# The volume per atom of crystals of space group P-6m2: a screening

We search 11 crystals of space group P-6m2 for one whose volume per atom equals 18.117 Å³ within 0.600 Å³. Each candidate in turn gets a calculation with r2SCAN+D3(BJ) in VASP 6.6.1.

Each candidate comes with a known mean atomic mass, as listed below:

```
candidate  mean atomic mass (u)
TiMoS4                     45.3
HfMo3S8                    60.2
In2TeSe                   109.1
GaTlSeS                    96.3
VReTe2S2                   92.7
ZnGa2SiO6                  32.9
HfMoS4                     67.1
GaBN2                      27.1
Na2LiSbO4                  29.8
NbMo3S8                    53.1
MgZnO2                     30.4
```

Among crystals of space group P-6m2, a higher mean atomic mass mostly goes with a larger volume per atom, as earlier results show. The search uses this to choose its candidates. Starting with GaBN2, we find a volume per atom of 12.609 Å³. Since the value is too low, we choose NbMo3S8, with a higher mean atomic mass of 53.1 u. The calculation gives 18.203 Å³. So the search ends here, with the crystal it looks for.